We look for the biaxial strain in the (010) plane that brings the density of NbV (Cmmm) to 7.19 g/cm³, allowing a deviation of 0.02 g/cm³. Each run uses LAK in VASP 6.6.1. We are restricted to runs at -2.4, -1.2, 0, +1.2 and +2.4 %.

We start at +2.4 %. The result is 7.11 g/cm³.

It is known that stretching a crystal usually lowers its density. Since the value so far is too low, this points the search toward +1.2 %, and that setting gives 7.13 g/cm³.

The linear estimate from the last two runs is about −2.4 %. The closest setting we can use is −2.4 %, and there the result is 7.41 g/cm³.

A linear estimate based on the last two runs gives about +0.4 %. Running at the nearest setting, 0 %, yields 7.22 g/cm³.

Since 0 % and +1.2 % are neighbouring settings whose results enclose the target of 7.19 g/cm³, and neither result falls within the tolerance, no available setting meets the target. We report 0 %, which comes closest with 7.22 g/cm³. A straight line between the two results puts the target at about +0.4 %.